Target for ZrB2 (P6/mmm): a density of 6.060 g/cm³, within 0.040 g/cm³. I vary the share of Zr replaced by Nb and calculate each setting with PBE in the unnamed plane-wave code. I can only run the calculations at 0, 25, 50, 75 and 100 %.

First run at 75 %: 6.641 g/cm³. That is too high, and one run does not tell me which way to move, so I try 25 % next. It gives 6.264 g/cm³. Still short of the target in the same direction, so next is 0 %. Result: 6.075 g/cm³. That is inside the tolerance, and I need no further runs.